The minimum direct gap of Cu2O (Pn-3m) as a function of biaxial strain in the (001) plane, and where it meets the target

The aim here is a minimum direct gap of 0.78 eV for Cu2O (Pn-3m), accurate to 0.01 eV, and the setting to vary is the biaxial strain in the (001) plane. All runs use mBJ in VASP. The crystal structures were relaxed beforehand with PBEsol. It is worth stating the constraint explicitly: the only settings available for runs are 0, +0.8, +1.6 and +2.4 %.

At 0 %, the starting point, the result is 0.82 eV. With the first run at one end of the range and its value too high, there is only one direction left to search. +1.6 % comes next and yields 0.75 eV.

Treating the last two runs as lying on a straight line, the target falls at about +0.91 %. At +0.8 %, the nearest available setting, we find 0.78 eV. With this the target of 0.78 eV is reached within the tolerance, and the search ends after three runs.

For reference, all of these runs are collected here in the order they were carried out.

```
strain (%),minimum direct gap (eV)
0,0.82
1.6,0.75
0.8,0.78
```